Here we search for the shear strain between [100] and [001] at which the mean nearest-neighbour distance of SnO2 (P4_2/mnm) equals 2.0898 Å to within 0.0005 Å, using PBE in Quantum ESPRESSO 7.5. The workflow supports runs at 0, +0.75, +1.5 and +2.25 % and at no other settings.

The first run, at +1.5 %, gives 2.0834 Å.

This is below the target, and one point is not enough to show which way to move. A second run at +2.25 % gives 2.0803 Å.

The linear estimate from the last two runs is about -0.05 %. The nearest setting we can use is 0 %, and it gives 2.0898 Å.

This meets the target of 2.0898 Å within the tolerance, so no further runs are needed.